### Finding the pressure that sets the density of GaInAg2S4 (I-4)

At which pressure does the density of GaInAg2S4 (I-4) reach 4.72 g/cm³, within 0.01 g/cm³? Calculations with PBE in VASP 6.6.1 answer this. Only the values 0, 1, 2 and 4 GPa can be sampled in the calculations.

The first run, at 0 GPa, gives 4.64 g/cm³.

The last value was too low. It is known that pressure raises the density. This points to 1 GPa as the next setting. The run gave 4.72 g/cm³.

This value is close enough to the target. The search is complete after two runs.